The question here is which of 9 crystals that contain boron has a Young's modulus of 97 GPa, within 7 GPa. The Young's modulus is calculated with SevenNet-0 in SevenNet, one candidate at a time. The table below lists the volume per atom of each candidate, taken from earlier calculations.

```
candidate   structure  volume per atom (Å³)
GaB3Sb2As2       P3m1                18.046
InBSbAs            Pm                22.902
SnPbB2O6          R-3                12.480
TiMoB2         I4_1md                10.361
Ga3BP4          P-43m                18.106
In2BAs3          P3m1                23.745
B2PN             P3m1                 8.721
Ba2ZnB6O12        R-3                12.050
Ni3B             R-3c                 9.983
```

Earlier results help here. Among crystals that contain boron, those whose volume per atom is larger mostly have a Young's modulus that is lower, and this guides the choice.

The first candidate is In2BAs3, and its Young's modulus comes out as 43 GPa. Since the result is too low, we move to Ga3BP4, whose volume per atom of 18.106 Å³ is smaller. Its result is 96 GPa. This crystal is the one we were looking for, found after two runs.